# Search for a target density of states near the Fermi level among crystals that contain tin

This section searches 10 crystals that contain tin for one whose density of states near the Fermi level is 0.204 states/eV per atom, within 0.020 states/eV per atom. Each candidate is calculated separately with PBE+D3(BJ) in VASP. The structures used here had been relaxed previously with a separate method, PBEsol.

Known values of the mean atomic mass for all candidates are given in the table.

```
candidate  structure  mean atomic mass (u)
SnPb            F222                   163
SiGe2Sn          R3m                    73
SnGeSiC         P3m1                    58
Al2Sn         P6_222                    58
Ca3La3Sn2       Pmmm                    97
GeSn2C           R3m                    81
La3Sn7          Cmmm                   125
Cu3Sn           Pmmn                    77
SiSn            Pmma                    73
GeSn3C2         Imm2                    75
```

Previous results for crystals that contain tin show mean atomic mass and density of states near the Fermi level rising together in most cases, those with a higher mean atomic mass having a higher density of states near the Fermi level. This was used to direct the search. The first calculation, for SiSn, yields a density of states near the Fermi level of 0.134 states/eV per atom. The result lies below the target, so GeSn2C, whose mean atomic mass is higher at 81 u, is calculated next. It yields 0.193 states/eV per atom. This crystal is therefore the one sought.